For Ga2AsP (R3m), I searched for the biaxial strain in the (0001) plane that gives a band gap of 1.254 eV within 0.020 eV, using calculations with HSE06@PBE in GPAW. Before these calculations, I had relaxed the crystal structures with PBE. Runs were possible only at 0, +0.75, +1.5 and +2.25 %, so I had to choose from these values.

I started at +0.75 % and got 1.387 eV. With the value too high and only one point so far, I needed a second run to see the trend. At +1.5 % I got 1.252 eV.

That is close enough to the target of 1.254 eV, and the search ended after two runs. Between the runs, the value should pass exactly 1.254 eV at about +1.489 %, according to an interpolation.